## Locating a target defect formation energy among point defects in crystals that contain nitrogen

Suppose we need a crystal with a defect formation energy of 4.999 eV, within 0.300 eV, from a set of 14 point defects in crystals that contain nitrogen. Calculations with PET-OMat-S in UPET are done for one candidate after another.

We begin from the outward shift of the neighbours of each candidate, known from earlier calculations and shown in the table below.

| candidate | crystal structure | defect | mean outward shift of neighbours (Å) |
|---|---|---|---|
| AlIn2N3 | P3m1 | In vacancy (site 1 of 2), cell of 23 atoms | 0.21 |
| Al4Ga3InN8 | Pm | Al vacancy (site 1 of 4), cell of 31 atoms | 0.25 |
| Ti2CN | R-3m | Ti vacancy (next to 3 C and 3 N), cell of 31 atoms | 0.07 |
| AlIn3N4 | Pm | In vacancy (site 2 of 3), cell of 31 atoms | 0.13 |
| HfN | NiAs type | Hf vacancy, cell of 35 atoms | 0.11 |
| Si2N2O | Cmc2_1 | N vacancy, cell of 29 atoms | -0.07 |
| HfSi2N4 | R3m | Si vacancy (3-fold site), cell of 27 atoms | 0.38 |
| Si3GeSn2N8 | Pm | Si vacancy (site 2 of 3), cell of 27 atoms | 0.27 |
| ScAl3Ga2N6 | Cm | N vacancy (site 2 of 6), cell of 35 atoms | 0.01 |
| HfMoCN | P3m1 | C-on-N antisite, cell of 36 atoms | 0.00 |
| CrW2MoN4 | P-3m1 | W vacancy, cell of 31 atoms | 0.03 |
| Si4GeSnN8 | Pm | Ge-on-Si antisite (site 3 of 4), cell of 28 atoms | 0.09 |
| Ta4Co2N | Fd-3m | Ta-on-Co antisite, cell of 28 atoms | 0.04 |
| AlGaIn2N4 | Cm | N vacancy (site 6 of 8), cell of 31 atoms | 0.06 |

Earlier results for point defects in crystals that contain nitrogen show that those with a larger outward shift of the neighbours mostly have a higher defect formation energy. This guides the choice of the next candidate.

The search opens with the Hf vacancy in HfN, whose defect formation energy is -0.141 eV. This is too low, so we turn to a crystal with a larger outward shift of the neighbours: the Si vacancy in HfSi2N4, with 0.38 Å. It gives 5.129 eV. That settles the search: this crystal is the one that was looked for.